The task is to find which of 9 crystals that contain cadmium has a maximum zone-centre phonon frequency without LO shift of 670.7 cm⁻¹, within 20.0 cm⁻¹. The maximum zone-centre phonon frequency without LO shift is calculated for one candidate at a time, with MACE-MPA-0 in MACE. For each candidate, the mean nearest-neighbour distance is known from previous calculations. The table collects these values.

```
candidate    structure  mean nearest-neighbour distance (Å)
CdGeTeSe           R3m                                2.814
CdSnS3             R-3                                2.576
Mg2CdPb           Pmm2                                3.139
Nb2Cd3As4        P-43m                                2.603
Cd2Bi2O7         Fd-3m                                2.181
La2CdSiO6          R-3                                1.981
Hf2Cd           I4/mmm                                3.090
CdCo6Ge6        P6/mmm                                2.449
MgZn2Cd2Te5        R3m                                2.765
```

Among crystals that contain cadmium, a larger mean nearest-neighbour distance mostly goes with a lower maximum zone-centre phonon frequency without LO shift. Earlier results show this. The choice of candidate follows from it.

A first calculation for Hf2Cd gives 130.9 cm⁻¹. That is too low. The next candidate has a smaller mean nearest-neighbour distance. It is Cd2Bi2O7, with a mean nearest-neighbour distance of 2.181 Å. It gives 664.3 cm⁻¹. This crystal is the one sought. The search ends.